A change in volume per atom of -3.83 %, within 0.10 %, is looked for among 15 point defects in crystals that contain platinum. Candidates are calculated singly with LAK in VASP. For reference, distance to the site's neighbours is listed below for all candidates, taken from calculations made earlier.

| candidate | crystal structure | defect | mean distance to neighbours (Å) |
|---|---|---|---|
| PtSi | Pnma | 25% Ga | 2.67 |
| BaPt5 | P6/mmm | 10% Zn | 2.68 |
| PdPtSi2 | Pmn2_1 | 25% Ga | 2.66 |
| NiPt4Si5 | P3m1 | 20% Al | 2.52 |
| PtIr | Pmmn | Au-doped, cell of 32 atoms | 2.83 |
| Pt | fcc | Au-doped, cell of 27 atoms | 2.85 |
| PdPt3Si4 | Pmc2_1 | 16.7% Ga | 2.74 |
| FeNiPdPt | Pmmm | 25% Ge | 2.77 |
| MnPtSb | half-Heusler | Ge-doped, cell of 24 atoms | 2.65 |
| TiAl3NiPt | Amm2 | 25% Mg | 2.76 |
| Pt2SiGe | P2_1/m | 25% As | 2.77 |
| YPtBi | half-Heusler | Ag-doped, cell of 24 atoms | 3.03 |
| Ga2Pt | I4/mmm | 25% Zn, −0.8% biaxial strain in the (001) plane | 2.62 |
| Na2PtH6 | Fm-3m | Li-doped, cell of 36 atoms | 2.49 |
| Ti2PtIrSi4 | Pm | 12.5% Hf, +1.5% biaxial strain in the (100) plane | 2.86 |

Among point defects in crystals that contain platinum, a larger distance to the site's neighbours has mostly been found together with a larger change in volume per atom in earlier results. The choice of the next candidate was guided by this.

The first candidate is TiAl3NiPt with 25% Mg, for which 0.26 % is obtained.

The result is above the target. Li-doped Na2PtH6, whose distance to the site's neighbours is smaller (2.49 Å), is calculated next, and -3.88 % is obtained.

Since the result lies within the tolerance of the target, the search among the crystals is ended here, after two runs.